**Search over strain along [001] under uniaxial stress for a target magnetocrystalline anisotropy energy in FeCo (CsCl type)**

The question is at which strain along [001] under uniaxial stress the magnetocrystalline anisotropy energy of FeCo (CsCl type) reaches 0.0210 meV/atom, within 0.0020 meV/atom. Calculations with r2SCAN in the unnamed plane-wave code answer it. Runs are available only at -0.8, 0, +0.8 and +1.6 %.

The search starts at 0 %. The result is 0.0000 meV/atom.

The value falls short of the target. With only one run the direction is unclear. At +1.6 %, the second run gives 0.0221 meV/atom. The search finished after two runs. The last result is within the tolerance.